The aim here is to find, among 12 crystals of space group Pm, one with a Young's modulus of 109 GPa to within 3 GPa. Each candidate gets its own MACE-MPA-0+D3(BJ) calculation in MACE, one after the other. Earlier calculations already give the volume per atom of each candidate, listed below.

\begin{tabular}{lr}
\hline
candidate & volume per atom (Å³) \\
\hline
Mg2ZnCd5O8 & 14.72 \\
Bi2TeSeS & 29.39 \\
Al2Ga2InP5 & 21.30 \\
Ba2SeSO6 & 17.23 \\
TiSi8SnC10 & 11.07 \\
LiScNbAlO6 & 12.35 \\
MgSn5O6 & 17.96 \\
Al4GaIn5P10 & 22.92 \\
In3SbAs2 & 30.63 \\
Mg2Zn4GaIn3O12 & 12.61 \\
SiGe2Sn3N8 & 14.22 \\
Bi4Te3Se2S & 30.86 \\
\hline
\end{tabular}

Earlier results for crystals of space group Pm show that those with a larger volume per atom mostly have a lower Young's modulus. We use this to guide the choice.

The search opens with MgSn5O6. Its Young's modulus is 53 GPa. Since we fell short, the next candidate is LiScNbAlO6, whose volume per atom is smaller at 12.35 Å³. It comes out at 127 GPa. The straight line through the last two results reaches the target at a volume per atom of about 13.71 Å³, so SiGe2Sn3N8, with 14.22 Å³, is next. It comes out at 116 GPa. Going by a linear estimate from the last two results, the target lies at a volume per atom of about 15.41 Å³. The best match left is Mg2ZnCd5O8 at 14.72 Å³, giving 65 GPa. After four runs, we have not found the crystal we were looking for. The results and the search rule point to a volume per atom between 14.22 Å³ and 14.72 Å³, aiming at 109 GPa, yet no candidate left to try has a value there. Of everything computed, SiGe2Sn3N8 came closest with 116 GPa.